**How the strain along [001] under uniaxial stress is chosen to give In3Sb2P (I4/mmm) a wanted density**

The task is to find the strain along [001] under uniaxial stress at which In3Sb2P (I4/mmm) has a density of 6.741 g/cm³, within 0.004 g/cm³. For this, calculations are made with PET-OMAD-S in UPET. For this question, the settings at which runs can be carried out are -0.8, 0, +0.8 and +1.6 %, and no others.

To begin with, a calculation is made at -0.8 %. It gives 6.830 g/cm³. A value that is too high has been obtained. As stretching a crystal usually lowers its density, the next run is made at +0.8 %. This run yields 6.769 g/cm³. By a linear estimate through the last two points, about +1.53 % would be needed. The run is therefore made at +1.6 %, the nearest available setting, and gives 6.744 g/cm³. The required accuracy has been reached, and the search is finished with three runs.

A complete list of the runs, in the order in which they were made, is given below.

```json
[
  {"strain (%)": -0.8, "density (g/cm³)": 6.830},
  {"strain (%)": 0.8, "density (g/cm³)": 6.769},
  {"strain (%)": 1.6, "density (g/cm³)": 6.744}
]
```